We want to find the pressure at which CuAg2Sn (P3m1) has a mean nearest-neighbour distance of 2.749 Å, within 0.004 Å. To find it, we use calculations with PBE, carried out in VASP. Calculations are available only at the following settings: 0, 2.5, 5 and 10 GPa.

We start at 0 GPa and obtain 2.783 Å. The value so far is too high. Since pressure usually brings the atoms closer together, the next setting should lie on the side this indicates, so we try 2.5 GPa. It gives 2.760 Å. The change was in the right direction but not large enough. So we move further, to 5 GPa, which gives 2.741 Å. Since 2.5 GPa and 5 GPa are adjacent settings and their results bracket 2.749 Å without either being close enough, no setting satisfies the target. The best we can do is 5 GPa, which gives 2.741 Å. A straight line through the two results crosses the target near 3.9 GPa.

The table below lists all of these runs in the order in which they were made.

```
pressure (GPa)  mean nearest-neighbour distance (Å)
0                                             2.783
2.5                                           2.760
5                                             2.741
```